Among 12 crystals of space group I-4m2 that contain sulfur, the aim was to find one whose electronic permittivity is 4.69, give or take 0.07. Each candidate was calculated in turn with PBEsol, using VASP.

For each candidate, the minimum direct gap is known from earlier work, and I've listed it below.

```
candidate	minimum direct gap (eV)
MgZn2Se2S	1.83
LiZnInS2	1.38
Zn2BeSeS2	2.32
KLiZnS2	2.54
Mg4CdS5	2.60
Mg2Zn3SeS4	2.30
MgZn2S3	2.39
Mg3Te2S	2.02
MgScS2I	2.13
Mg3Se2S	2.66
MgCd2S3	1.64
NaLiZnS2	2.08
```

Among crystals of space group I-4m2 that contain sulfur, a larger minimum direct gap usually goes with a lower electronic permittivity, at least in earlier results. That steered which candidates I picked.

I started with Mg4CdS5, which came out at 4.47. That is too low, so the next candidate had a smaller minimum direct gap: KLiZnS2, at 2.54 eV. It gave 4.55. Being below the target, this pointed towards a smaller minimum direct gap, so I took MgZn2S3 next, with a minimum direct gap of 2.39 eV, and got 5.34. I've come to the end of the search without finding a match. Going by the results so far and the rule we've been searching by, the crystal we want should have a minimum direct gap between 2.39 eV and 2.54 eV, but none of the candidates I haven't yet tried falls in that range. Over three runs in all, the nearest I got was KLiZnS2, at 4.55.